Which of the crystals of two elements has the wanted volume per atom

Sought is a crystal among 11 crystals of two elements whose volume per atom lies within 0.60 Å³ of 17.06 Å³. Calculations use RPBE+D4 in VASP, one candidate after another.

Already available for every candidate is its mean atomic mass:

```
candidate,mean atomic mass (u)
TaSe2 (CdI2 type),113
TaAs (I4_1md),128
BiTe (rock salt),168
WC (WC type),98
MoTe2 (P6_3/mmc),117
BN (wurtzite),12
HfB2 (P6/mmm),67
AlN (rock salt),20
GaN (rock salt),42
ScF3 (ReO3 type),25
GaP (zinc blende),50
```

For crystals of two elements, earlier results suggest that a higher mean atomic mass mostly comes with a larger volume per atom. The candidates are picked with this in mind.

The first candidate is BiTe, with a volume per atom of 32.43 Å³. Above the target: a lower mean atomic mass is needed, and HfB2, at 67 u, gives 9.62 Å³. The straight line through the last two points meets the target at a mean atomic mass near 100 u. The candidate closest to this is WC (98 u): 10.29 Å³. That is too low, so a crystal with a higher mean atomic mass comes next: TaAs, with a mean atomic mass of 128 u. It gives 17.20 Å³. The search therefore ends here, after four runs, with the crystal that reaches 17.06 Å³.